# Search over strain along [010] under uniaxial stress for a target mean nearest-neighbour distance in ZrTaWSi6 (P2)

We looked for the strain along [010] under uniaxial stress at which ZrTaWSi6 (P2) has a mean nearest-neighbour distance of 2.541 Å, to within 0.002 Å, using PET-MAD-S 1.6 in UPET. Only the settings -1.5, -0.75, 0, +0.75 and +1.5 % were available for the runs.

The search began at 0 %. The result was 2.555 Å. Because stretching a crystal usually moves its atoms apart and the last result was too high, the next setting followed directly: -1.5 %. Its run gave 2.540 Å. With that, the target was met and the search was closed. An interpolation between the runs gave about -1.400 % as the setting for exactly 2.541 Å.